The question is which of 13 crystals that contain aluminium has a longitudinal speed of sound of 3.898 km/s, within 0.200 km/s. The longitudinal speed of sound is calculated with PBE in CP2K, one candidate at a time. Earlier calculations give the mean nearest-neighbour distance for each candidate, as shown below.

| candidate | mean nearest-neighbour distance (Å) |
|---|---|
| Al4Sb3As (P-43m) | 2.599 |
| Al2RhRu (Heusler) | 2.600 |
| AlIn2AsP2 (P3m1) | 2.524 |
| InAlSb2 (P-4m2) | 2.755 |
| AlSb (zinc blende) | 2.702 |
| TiAl2 (fluorite) | 2.689 |
| Sc3AlSi (Pm-3m) | 2.693 |
| AlBPN (Pmc2_1) | 1.787 |
| Al2SbP (P-4m2) | 2.499 |
| YAlIn2 (P4/mmm) | 3.192 |
| NbAlC2 (P4/mmm) | 2.190 |
| AlIr (CsCl type) | 2.610 |
| Sc4Al3Ru (Im-3m) | 2.889 |

The choice was guided by earlier results for crystals that contain aluminium, in which a larger mean nearest-neighbour distance usually accompanied a lower longitudinal speed of sound.

The initial candidate, Al2SbP, has a calculated longitudinal speed of sound of 5.761 km/s. Too high a value calls for a larger mean nearest-neighbour distance, so Sc4Al3Ru, with 2.889 Å, follows and gives 6.450 km/s. The result for Sc4Al3Ru moved away from the target, contrary to the rule of thumb, which shows that the mean nearest-neighbour distance is not the only factor. As the value is above the target, YAlIn2 is chosen next for its larger mean nearest-neighbour distance of 3.192 Å, and it gives 4.029 km/s. This crystal is therefore the one that was sought, and the search ended there.